Searching crystals that contain niobium for a target density

Among 8 crystals that contain niobium, we seek one whose density is 4.8 g/cm³, within 0.1 g/cm³. Calculations with r2SCAN+D3(BJ) in VASP check the candidates one at a time. We already know the mean atomic mass of all candidates. Here it is.

| candidate | structure | mean atomic mass (u) |
|---|---|---|
| NbS2Br2 | P-1 | 63 |
| ZrHfTaNbSe8 | Pm | 98 |
| NbW3Se3S5 | P3m1 | 87 |
| Nb2W2SeS7 | Pm | 71 |
| NbMo3S8 | Pmm2 | 53 |
| NbAsS4 | Cm | 49 |
| NbInF8 | Amm2 | 36 |
| NbWTe2Se2 | P3m1 | 115 |

The choice follows a trend seen in earlier results for crystals that contain niobium. In these crystals, the density mostly rises with the mean atomic mass. A higher mean atomic mass usually means a higher density.

We start with NbW3Se3S5. The result is 7.5 g/cm³.

That is too high. So the next crystal should have a lower mean atomic mass. We pick NbInF8, with 36 u. It gives 4.9 g/cm³.

This crystal is the one that was sought, and the search stops.